A volume per atom of 23.4 Å³, within 0.5 Å³, is the target for a search among 9 crystals of space group I4/mmm that contain carbon. Each candidate is calculated in turn with rev-vdW-DF2 in VASP 6.6.1.

Each candidate is listed below with its known mean atomic mass.

```
candidate  mean atomic mass (u)
Ta3NbC4                      85
Ti2CO2                       28
Hf2Te2C                     125
Sn2Te2C                     101
Ti2CS2                       34
Zr2Te2C                      90
Ti2Se2C                      53
Ge2C                         52
Ti2Te2C                      73
```

A trend is known from earlier results for crystals of space group I4/mmm that contain carbon: a higher mean atomic mass mostly goes with a larger volume per atom. It is applied here to guide the choice.

A value of 25.5 Å³ is calculated for the first candidate, Hf2Te2C. With the result too high, Sn2Te2C is calculated next, as its mean atomic mass of 101 u is lower. The value obtained is 23.2 Å³. The crystal sought is thereby found, and no further candidates are examined.